## Picking a crystal from crystals of space group P6_3/mmc by its elastic constant C33

In this example we had 11 crystals of space group P6_3/mmc and wanted to find one with an elastic constant C33 of 54 GPa, within 10 GPa. We calculated the elastic constant C33 with PET-OMat-S in UPET, one candidate at a time. The mean nearest-neighbour distance of each candidate was already known from earlier calculations. We listed these values in the table below.

| candidate | mean nearest-neighbour distance (Å) |
|---|---|
| PrCdAu | 3.011 |
| Ti2AlN | 2.273 |
| TiAlAg | 2.688 |
| Nb2AlN | 2.368 |
| RuMoN2 | 2.146 |
| Ti2SnB | 2.412 |
| Zr2TaC | 2.497 |
| Ti4CrN3 | 2.182 |
| Ni3Pd | 2.515 |
| CsNiCl3 | 2.664 |
| Ta3C2 | 2.176 |

We used a trend seen in earlier results for crystals of space group P6_3/mmc: those with a larger mean nearest-neighbour distance mostly had a lower elastic constant C33. This guided which candidate we picked.

We began with TiAlAg and obtained an elastic constant C33 of 154 GPa. Since the value was too high, the next candidate needed a larger mean nearest-neighbour distance. We took PrCdAu (3.011 Å), which gave 62 GPa. The value lay within the tolerance, so this crystal was the one, and the search was complete after two runs.